We want the density of Li4MgZnSiGeO8 (Pm) to be 3.46 g/cm³, within 0.01 g/cm³, and vary the pressure to get there. The calculations use PBEsol in the unnamed plane-wave code. Only the following settings can be run: 0, 1.5, 3, 4.5 and 6 GPa.

Starting at 0 GPa, the value comes out as 3.44 g/cm³. Current value: too low. Because pressure raises the density, the search moves toward 1.5 GPa. Result: 3.50 g/cm³. The best that the available settings offer is 0 GPa, with 3.44 g/cm³, and that is still outside the tolerance. The target 3.46 g/cm³ lies between the results for the neighbouring settings 0 GPa and 1.5 GPa. A straight line through those two results crosses the target at about 0.5 GPa.